This part searches for a value of the thickness of a film with (0001) faces that brings the electron affinity of CdSnO3 (R-3) to 5.26 eV. Results within 0.04 eV count as a match. The method is LDA, and the program is Quantum ESPRESSO. The calculations can only be done at 4.9, 9.9, 14.8 and 19.7 Å.

At 14.8 Å, the first run gives 5.15 eV.

This is too low. One result is not enough to tell which way to change the setting. I therefore tried 4.9 Å, which gives 4.40 eV.

The last step went the wrong way. So the next run is at 19.7 Å, on the other side. It gives 5.24 eV.

This result is within the tolerance of the target. The search ends here.